We seek the biaxial strain in the (110) plane at which the density of AlGa2P3 (I-4m2) comes to 3.56 g/cm³, within 0.01 g/cm³. Each run is a calculation with PET-MAD-S 1.6 in UPET. The available runs are limited to -1, 0, +1 and +2 %.

The first run, at 0 %, gives 3.53 g/cm³. The value so far is too low. It is known that stretching a crystal usually lowers its density. The next setting is therefore -1 %, on the side this points to. It gives 3.57 g/cm³. This meets the target of 3.56 g/cm³ within the tolerance. The search stops after two runs.